Screening crystals of space group P4/mmm for a given shear modulus

The aim is to find which of 14 crystals of space group P4/mmm has a shear modulus of 26.1 GPa, within 4.0 GPa. The shear modulus is calculated with MACE-MPA-0 in MACE, one candidate at a time.

The table below lists the mean nearest-neighbour distance of each candidate, taken from earlier calculations.

```
candidate    mean nearest-neighbour distance (Å)
InSb2BrO4                                  2.344
Ba4Sn5PbO15                                2.254
FeNiPd2                                    2.667
Sc2GaCo                                    2.770
BaCaRu2O6                                  2.140
Ti4NiRu5                                   2.621
Ta5Mo3                                     2.782
MnFe3N                                     2.027
La2TiCoS6                                  2.464
Cs2NaLaCl6                                 3.006
Al6Co5Rh                                   2.484
Y2PBr2Cl                                   2.800
Nb2CuRu                                    2.748
Zr3HfS8                                    2.702
```

The choice is guided by earlier results for crystals of space group P4/mmm, in which a larger mean nearest-neighbour distance was mostly accompanied by a lower shear modulus.

The calculation for MnFe3N, the first candidate, gives 101.0 GPa.

This is too high, so the next candidate should have a larger mean nearest-neighbour distance: FeNiPd2, with 2.667 Å. It gives 78.7 GPa.

Since the result is above the target, a crystal with a larger mean nearest-neighbour distance is chosen next. This is Cs2NaLaCl6, whose mean nearest-neighbour distance is 3.006 Å, and its result is 8.8 GPa.

The result lies below the target, so the search turns to Y2PBr2Cl, whose mean nearest-neighbour distance of 2.800 Å is smaller. Its calculated value is 25.6 GPa.

This crystal meets the target of 26.1 GPa within the tolerance, and the search ends after four runs.